# Finding the biaxial strain in the (001) plane that gives W3MoO12 (Pmm2) a set strain normal to the plane

For W3MoO12 (Pmm2), we search for the biaxial strain in the (001) plane that brings the strain normal to the plane to -1.39 %. A result within 0.20 % counts as a match. The method is r2SCAN, and the program is the unnamed code. Only the following settings are possible for the runs: -1.6, -0.8, +0.8 and +1.6 %.

At -1.6 %, the first run gives 2.15 %. The result was too high, so the setting had to change. From physics, a crystal that is stretched in a plane usually gets thinner across it. This points to -0.8 %, which gave 0.96 %. From the last two runs, a straight line puts the target near +0.78 %. We use +0.8 %, which is nearest. This gives -0.80 %. The last two runs give a linear estimate of about +1.34 %. The nearest available setting is +1.6 %. It gives -1.47 %. So the target of -1.39 % is met within the tolerance. It took four runs.